## Finding the share of P replaced by N that gives InP (zinc blende) the wanted longitudinal speed of sound

For InP (zinc blende), we search for the share of P replaced by N that gives a longitudinal speed of sound of 5.049 km/s within 0.020 km/s, calculating each setting with r2SCAN in the unnamed plane-wave code. Keep in mind that calculations are available only at 0, 25, 50, 75 and 100 %, so the answer has to be one of these settings.

The calculation at 25 % comes out at 4.976 km/s. The value is below the target. With only one point we cannot yet tell the direction, so we try 0 %, which gives 4.926 km/s. A linear estimate from the last two points puts the target near 62 %. We take the closest setting, 50 %, and obtain 5.091 km/s. No setting meets the tolerance. The target of 5.049 km/s lies between the results for 25 % and 50 %, which are neighbouring settings, but neither result is close enough. The closer of the two is 50 %, with 5.091 km/s. A straight line between the two results reaches 5.049 km/s at about 41 %.